Using HSE06@PBE in GPAW, we calculate the band gap of 13 crystals with the zinc-blende structure one by one until we find a band gap of 1.5 eV within 0.1 eV. We did not relax the structures again, since they had already been relaxed with r2SCAN. The table lists the mean atomic mass of the candidates, which is known in advance.

```
candidate  mean atomic mass (u)
SiC                        20.0
ZrC                        51.6
RuSi                       64.6
GeC                        42.3
MgS                        28.2
BeS                        20.5
SiSn                       73.4
AlN                        20.5
HfC                        95.3
SnC                        65.4
BP                         20.9
ZnTe                       96.5
GaP                        50.3
```

What we know from crystals with the zinc-blende structure is that a higher mean atomic mass tends to come with a smaller band gap. The choice of candidates follows from this. Our first candidate, BeS, gives 4.1 eV. That is too high, so the next candidate has a higher mean atomic mass: SnC, with 65.4 u. It gives 1.5 eV. This is the crystal that meets the target of 1.5 eV, so the search is complete.